Selecting from crystals that contain gallium by mean nearest-neighbour distance

One candidate at a time, calculations with MACE-MPA-0 in MACE 0.3.16 determine the mean nearest-neighbour distance until one of 11 crystals that contain gallium gives 2.414 Å within 0.030 Å. The table below gives the known mean atomic mass for all candidates.

| candidate | mean atomic mass (u) |
|---|---|
| Ga5BP3N3 (Cm) | 41.20 |
| LiGaSeS (P3m1) | 46.92 |
| ScGaCu2O4 (P-6m2) | 38.22 |
| Ga3AsP2 (Cc) | 57.67 |
| ZrGaCo2 (Heusler) | 69.70 |
| Ga2BiAs (R3m) | 105.84 |
| CsGaS2 (C2/c) | 66.69 |
| Ga5As3P2 (Imm2) | 63.53 |
| Sc2GaInO6 (P-6m2) | 37.04 |
| Ga3In3Sb2N4 (Cm) | 71.10 |
| Mn3Ga2Co6Ge (P-3m1) | 60.87 |

For crystals that contain gallium, earlier results link a higher mean atomic mass to a larger mean nearest-neighbour distance in most cases. The choice of the next candidate follows this trend.

Mn3Ga2Co6Ge comes first and gives 2.468 Å. Too high. A candidate with a lower mean atomic mass follows, namely Ga3AsP2 at 57.67 u, and yields 2.397 Å. This matches the target of 2.414 Å, and the search ends after two runs.